Using r2SCAN in the unnamed plane-wave code, we will search for the share of Nb replaced by Ta at which the elastic constant C13 of Rb2KNb3O9 (P3m1) comes to 56.34 GPa, allowing a deviation of 1.00 GPa. Before you choose, check which settings are available. The calculations exist only for 0, 33.3, 66.7 and 100 %.

Starting at 100 %, the result is 66.88 GPa.

With the first run at the end of the range and its value too high, the settings on one side are all that is left. The run with 66.7 % gives 56.17 GPa.

Since this lies within the tolerance, no further runs are needed.